**Selection from crystals of space group P-6 that contain germanium by elastic constant C11**

From 11 crystals of space group P-6 that contain germanium, a crystal with an elastic constant C11 of 208.38 GPa, within 6.00 GPa, is to be found. Candidates are calculated singly with PET-MAD-S 1.6 in UPET 0.3.1.

Earlier calculations give the following values of formation energy for the candidates.

| candidate | formation energy (eV/atom) |
|---|---|
| SrTiZn6Ge3 | −0.216 |
| SrZrZn6Ge3 | −0.330 |
| Ge3Sn3P8 | 0.085 |
| Ge3Sn3P2N6 | 0.177 |
| Pd6Si2Ge | −0.644 |
| Ge3Sn3N8 | 0.051 |
| GaPt6SiGe | −0.528 |
| Ge3Sn3P6N2 | 0.058 |
| Pd6SiGe2 | −0.569 |
| Ge3Sn3P5N3 | 0.356 |
| Ga2Pt6Ge | −0.463 |

Earlier results for crystals of space group P-6 that contain germanium show that those with a higher formation energy mostly have a lower elastic constant C11. This is used to guide the choice of candidates.

The search starts with Ge3Sn3P8, for which 66.08 GPa is obtained.

Since the value is too low, Pd6Si2Ge is calculated next for its lower formation energy of −0.644 eV/atom. The result is 224.12 GPa.

A straight line through the last two points meets the target at a formation energy of about −0.571 eV/atom. The nearest remaining crystal is Pd6SiGe2 (−0.569 eV/atom), which gives 207.51 GPa.

This matches 208.38 GPa within the tolerance, so the search is concluded with this crystal.